Which of 12 crystals of space group C2/m that contain sulfur has a lattice parameter c of 7.5435 Å, within 0.0400 Å? We calculate the lattice parameter c candidate by candidate with PW91 in SIESTA.

The candidates and their known mean atomic mass are:

```
candidate  mean atomic mass (u)
ZnNiS2                     47.0
Cd8Se5S3                   86.9
Ba2SO5                     48.3
Pb6Se5S                   139.2
Cr3S4                      40.6
Ge8Se5S3                   67.0
Cd2SeS                     84.0
Cd6Se5S                    91.8
Sn8Se5S3                   90.0
Ge6Se5S                    71.9
Zn6Se5S                    68.3
Pb8Se5S3                  134.3
```

Among crystals of space group C2/m that contain sulfur, a higher mean atomic mass mostly goes with a larger lattice parameter c, according to earlier results. We use this to pick the next candidate.

For Cr3S4, the first candidate, we obtain a lattice parameter c of 6.0929 Å.

Since the result is too low, we go to a higher mean atomic mass: Pb6Se5S, at 139.2 u, gives 7.6085 Å.

The last two results define a line that meets the target at a mean atomic mass of roughly 135.0 u. We choose Pb8Se5S3, with 134.3 u, and get 7.5510 Å.

With its value inside the tolerance around the target of 7.5435 Å, this crystal completes the search after three runs.